Finding a crystal with a target defect formation energy among magnesium vacancies

In this example we have 11 magnesium vacancies and want to find one whose defect formation energy is 6.709 eV, within 0.200 eV. The defect formation energy is calculated for one candidate at a time, using PET-OMat-S+D3(BJ) in UPET. Earlier calculations have already provided the outward shift of the neighbours for every candidate, as shown in the table below.

```json
[
  {"candidate": "MgHgI4", "crystal structure": "P2_1/m", "defect": "Mg vacancy, cell of 23 atoms", "mean outward shift of neighbours (Å)": -0.27},
  {"candidate": "Mg2GeSnO6", "crystal structure": "R3", "defect": "Mg vacancy (site 1 of 2), cell of 39 atoms", "mean outward shift of neighbours (Å)": 0.10},
  {"candidate": "MgGeN2", "crystal structure": "P3m1", "defect": "Mg vacancy, cell of 35 atoms", "mean outward shift of neighbours (Å)": 0.01},
  {"candidate": "Mg3Zn2O5", "crystal structure": "R-3m", "defect": "Mg vacancy (site 2 of 2), cell of 39 atoms", "mean outward shift of neighbours (Å)": 0.12},
  {"candidate": "Mg2SiSnN4", "crystal structure": "I-4", "defect": "Mg vacancy (site 1 of 2), cell of 31 atoms", "mean outward shift of neighbours (Å)": 0.20},
  {"candidate": "MgZn2CdO4", "crystal structure": "Pm", "defect": "Mg vacancy, cell of 31 atoms", "mean outward shift of neighbours (Å)": 0.42},
  {"candidate": "Mg3TeSeS", "crystal structure": "P3m1", "defect": "Mg vacancy (next to 1 Se and 3 Te), cell of 53 atoms", "mean outward shift of neighbours (Å)": -0.32},
  {"candidate": "CaMg2I6", "crystal structure": "–", "defect": "Mg vacancy, sheet, cell of 26 atoms", "mean outward shift of neighbours (Å)": -0.10},
  {"candidate": "MgZnSi2N4", "crystal structure": "Pc", "defect": "Mg vacancy, cell of 31 atoms", "mean outward shift of neighbours (Å)": 0.12},
  {"candidate": "MgZn2Te3", "crystal structure": "Imm2", "defect": "Mg vacancy, cell of 29 atoms", "mean outward shift of neighbours (Å)": -0.30},
  {"candidate": "Mg2Cd3Te3Se2", "crystal structure": "Cm", "defect": "Mg vacancy (next to 3 Se and 1 Te), cell of 29 atoms", "mean outward shift of neighbours (Å)": -0.20}
]
```

We can let earlier results guide the search. Among magnesium vacancies, those with a larger outward shift of the neighbours have mostly also shown a higher defect formation energy.

Our first choice is the Mg vacancy in Mg3TeSeS. Its defect formation energy turns out to be 2.875 eV. To bring the value up toward the target, we pick a crystal with a larger outward shift of the neighbours, namely the Mg vacancy in MgZnSi2N4 with 0.12 Å. It yields 6.578 eV. So this is the crystal we were looking for, with a result close enough to 6.709 eV. The search took two runs.